## Matching a wanted surface energy among films that contain tin

Which of 11 films that contain tin has a surface energy of 0.24 J/m², within 0.04 J/m²? We calculate the surface energy for one candidate at a time, with PBEsol in the unnamed plane-wave code. The mean nearest-neighbour distance of each candidate is known from earlier calculations:

```
candidate	crystal structure	film	mean nearest-neighbour distance (Å)
CoCuSn2(11-20)	P-3m1	6.0 Å	2.5237
PdPtSn8(100)	C222	12.9 Å	2.7006
SnPb4Se5(110)	I4/mmm	12.1 Å	2.8330
Si4Ge3SnC2(010)	Cm	5.5 Å	2.0461
SnO2(110)	Pbcn	11.0 Å	2.0222
SnPb2Se3(11-20)	P-3m1	6.4 Å	2.8902
Ti3Sn(10-10)	P6_3/mmc	5.1 Å	2.7454
Sn4S5(001)	I4/m	11.1 Å	2.6334
SrSnS2(010)	P2_1/c	17.5 Å	2.6915
Cs2SnI6(111)	Fm-3m	20.0 Å	3.1190
Sn2Pb3Te4Se(100)	I4mm	8.9 Å	2.9639
```

The choice is guided by earlier results for films that contain tin: there, a larger mean nearest-neighbour distance mostly means a lower surface energy. Si4Ge3SnC2(010) comes first and gives 1.24 J/m². The result is above the target, so the next candidate has a larger mean nearest-neighbour distance. Sn4S5(001), at 2.6334 Å, gives 0.25 J/m². This crystal is therefore the one looked for. Search complete after two runs.